The aim is to find, among 11 crystals of space group R3m that contain selenium, one with a Debye temperature of 201.7 K, within 4.0 K. Candidates are calculated one at a time with PET-OMAD-S in UPET 0.3.1.

Earlier calculations give the mean nearest-neighbour distance for each candidate, as listed below.

| candidate | mean nearest-neighbour distance (Å) |
|---|---|
| Cd2Hg2Te3Se | 2.75 |
| MgHgSe2 | 2.60 |
| MgSe | 2.57 |
| ZnHg7Te5Se3 | 2.70 |
| MgPbTeSe | 2.91 |
| PtPbTeSe | 2.75 |
| MgZnSe2 | 2.47 |
| ZnCdSe2 | 2.49 |
| Mg2SeS | 2.48 |
| MgCdSe2 | 2.59 |
| Cd2TeSe | 2.68 |

The choice is guided by earlier results for crystals of space group R3m that contain selenium: those with a larger mean nearest-neighbour distance mostly have a lower Debye temperature.

The search begins with MgCdSe2, which gives 191.4 K. MgSe follows, as its mean nearest-neighbour distance of 2.57 Å is smaller and the last result was too low. The result is 203.1 K. That value lies within the tolerance, and the search among crystals ends here after two runs.